Which biaxial strain in the (0001) plane gives GaN (wurtzite) a mean nearest-neighbour distance of 1.943 Å within 0.002 Å? Calculations with LDA in CP2K 2026.2 answer this. No settings other than 0, +1.5, +3 and +4.5 % can be run.

At 0 %, the first calculation yields 1.937 Å. The current value is too low. It is known that stretching a crystal usually moves its atoms apart. Accordingly, +3 % comes next and yields 1.952 Å.

A straight line through the last two results puts the target near +1.2 %. We run the nearest available setting, +1.5 %, and get 1.948 Å. No available setting reaches the target of 1.943 Å within the tolerance. The target lies between the results at the neighbouring settings 0 % and +1.5 %, but neither is close enough. The closest is +1.5 %, with 1.948 Å. A straight line between the two results reaches 1.943 Å at about +0.8 %.